**Finding the biaxial strain in the (100) plane that gives NiB (Cmcm) the right volume per atom**

At what biaxial strain in the (100) plane does NiB (Cmcm) arrive at a volume per atom of 7.92 Å³, give or take 0.01 Å³? The search below answers this with CHGNet 0.3.0 calculations in the chgnet package. Runs are available at -3.6, -2.4, -1.2 and 0 % and at no other settings.

A first calculation at −2.4 % yields 7.98 Å³.

It is known that stretching a crystal usually gives it more volume. Since the value found so far is too high, the search shifts accordingly to −3.6 %, where the result is 7.92 Å³.

With that, the target of 7.92 Å³ is met within the tolerance, and two runs turned out to be enough.